At which strain along [001] under uniaxial stress does the volume per atom of WMo3Te8 (Imm2) reach 25.299 Å³, within 0.010 Å³? Calculations with rev-vdW-DF2 in VASP 6.6.1 are used to answer this question. Calculations are available only at the following settings: -0.5, 0, +0.5 and +1 %.

An initial run is made at 0 %, and it gives 25.376 Å³. It is well established that stretching a crystal usually gives it more volume. As the current result was too high, the setting −0.5 % was the sensible next choice, and it returned 25.300 Å³. The result falls within the tolerance, which concludes the search.